### TiIr (CsCl type): solving for the pressure that yields a given mean nearest-neighbour distance

This search looks for the pressure that brings the mean nearest-neighbour distance of TiIr (CsCl type) to 2.6494 Å within 0.0030 Å, using GPAW with PBEsol. Only the following settings are available for runs: 0, 4, 8 and 12 GPa.

Running at 0 GPa first, we obtain 2.6715 Å. So far the value is too high, and pressure usually brings the atoms closer together. That points to 8 GPa as the next setting, and it gives 2.6437 Å.

Since the runs at 0 GPa and 8 GPa bracket the target, the next run is at 4 GPa, in between. The result is 2.6571 Å. Neither 4 GPa nor 8 GPa gives a result within the tolerance, although the target 2.6494 Å lies between them and no setting sits in between. We report 8 GPa as the closest, with 2.6437 Å. Drawing a straight line between the two results suggests the target would be reached near 6.3 GPa.

The runs described above are collected below in the order they were made.

```
pressure (GPa)  mean nearest-neighbour distance (Å)
0                                            2.6715
8                                            2.6437
4                                            2.6571
```